# Searching among films that contain aluminium for a target band gap

The search covers 17 films that contain aluminium, looking for a band gap of 2.45 eV within 0.09 eV. I calculated the band gap for one candidate at a time, with PBEsol in VASP.

Previous calculations provide the mean nearest-neighbour distance of all candidates, as follows:

| candidate | crystal structure | film | mean nearest-neighbour distance (Å) |
|---|---|---|---|
| AlAg3(100) | I4/mmm | 4.0 Å | 2.706 |
| AlN(110) | zinc blende | 6.2 Å | 1.824 |
| GaAlN2(110) | – | 10 Å, Al at the surface | 2.047 |
| AlFeCo2(110) | Heusler | 4.0 Å | 2.341 |
| Al4GaSb3P2(11-20) | R3m | 8.3 Å | 2.495 |
| AlGa2AsP2(100) | I-4m2 | 3.9 Å | 2.312 |
| Al2Cu(001) | Immm | 12.4 Å | 2.653 |
| TiAl2CoNi2(010) | Amm2 | 8.3 Å | 2.419 |
| Al3Ni(010) | P2_1/m | 8.6 Å | 2.442 |
| ZrAlNi(10-10) | P-62m | 17.7 Å | 2.538 |
| AlGa2N3(100) | Cmc2_1 | 9.5 Å | 1.877 |
| AlGa3InP5(11-20) | R3m | 3.9 Å | 2.309 |
| AlInSbAs(11-20) | P3m1 | 8.6 Å | 2.541 |
| Al2In3Sb4As(11-20) | R3m | 6.7 Å | 2.675 |
| SrAl2Si2(11-20) | – | 8 Å, Sr at the surface | 2.599 |
| Al2Ga3As5(100) | I-4m2 | 4.0 Å | 2.399 |
| Al3Ag(001) | C2/m | 14.4 Å | 2.742 |

A helpful pattern from earlier work on films that contain aluminium is that those with a larger mean nearest-neighbour distance mostly have a smaller band gap. We can use that to decide which candidate to try. The first candidate is Al3Ni(010), and its band gap comes out at 0.00 eV. That is too low, so the next candidate should have a smaller mean nearest-neighbour distance: AlN(110), with a mean nearest-neighbour distance of 1.824 Å. It gives 2.49 eV. That is close enough to 2.45 eV, so the search stops with this crystal.